From a set of 14 crystals that contain yttrium, a crystal with a maximum zone-centre phonon frequency without LO shift of 613.9 cm⁻¹, allowing a deviation of 20.0 cm⁻¹, is to be found. Each candidate is calculated individually in MACE at the MACE-MPA-0 level. Values of bulk modulus from earlier calculations are given for each candidate in the following table.

| candidate | bulk modulus (GPa) |
|---|---|
| YSc2AlN4 (R-3m) | 187.89 |
| YInO3 (R3c) | 145.14 |
| LaYTe3 (P3m1) | 39.78 |
| YAl3Ga2N6 (Cm) | 156.61 |
| YScN2 (I4_1/amd) | 187.14 |
| YZrN2 (R-3m) | 197.99 |
| YSc2N3 (Cmcm) | 186.84 |
| Y2PTe2O (P-3m1) | 74.87 |
| YAl3O6 (R3) | 184.33 |
| YZr2Ti (P3m1) | 68.54 |
| LuYInNi2 (Amm2) | 81.24 |
| YBiO4 (I4_1/amd) | 97.89 |
| YSc3AlN5 (R3m) | 191.63 |
| LaYTi2O6 (P-3m1) | 146.87 |

Candidates are selected using a trend found in earlier results for crystals that contain yttrium: those with a higher bulk modulus mostly have a higher maximum zone-centre phonon frequency without LO shift.

The search starts with YSc2AlN4, which gives 646.9 cm⁻¹.

This result is above the target, so a crystal with a lower bulk modulus is taken next: YAl3O6, whose bulk modulus is 184.33 GPa. It gives 735.0 cm⁻¹.

Contrary to expectation, YAl3O6 gives a value further from the target. This indicates that the bulk modulus is not all that counts, and further candidates are considered. A lower bulk modulus is sought in the next candidate because the last result lies above the target. This leads to YAl3Ga2N6, with 156.61 GPa, which gives 776.2 cm⁻¹.

The result for YAl3Ga2N6 moved away from the target, contrary to the rule of thumb, which shows that the bulk modulus is not the only factor. The search is continued. A lower bulk modulus is sought in the next candidate because the last result lies above the target. This leads to YBiO4, with 97.89 GPa, which gives 599.7 cm⁻¹.

The target is thereby met within the tolerance, and this crystal is taken as the one looked for.